I want to find, among 9 films with (0001) faces that contain ruthenium, one with a density of states near the Fermi level of 1.45 states/eV per atom within 0.02 states/eV per atom. Each candidate is calculated separately with PBE in GPAW 26.7.0. The table below shows the mean nearest-neighbour distance for every candidate, taken from earlier calculations.

\begin{tabular}{lrrr}
\hline
candidate & crystal structure & film & mean nearest-neighbour distance (Å) \\
\hline
Ru(0001) & hcp & 4.2 Å & 2.535 \\
RhRu(0001) & – & 9 Å, Rh at the surface & 2.632 \\
RuMo(0001) & – & 9 Å, Mo at the surface & 2.641 \\
Ir2Ru3(0001) & – & 11 Å, Ir at the surface & 2.651 \\
Ru3Mo2(0001) & – & 11 Å, Mo at the surface & 2.665 \\
PdRu(0001) & – & 9 Å, Pd at the surface & 2.636 \\
Pt2Ru3(0001) & – & 11 Å, Pt at the surface & 2.651 \\
GaRu3(0001) & P6\_3/mmc & 8.7 Å & 2.623 \\
Co2Ru(0001) & CdI2 type & 12.5 Å & 2.510 \\
\hline
\end{tabular}

Earlier results for films with (0001) faces that contain ruthenium show that those with a larger mean nearest-neighbour distance mostly have a lower density of states near the Fermi level. I use this to choose the next candidate. I begin with Pt2Ru3(0001) and get a density of states near the Fermi level of 0.86 states/eV per atom. To bring the value up I need a smaller mean nearest-neighbour distance, so I calculate Ru(0001) (2.535 Å) and find 1.44 states/eV per atom. With this I have found the crystal for the target of 1.45 states/eV per atom after two runs.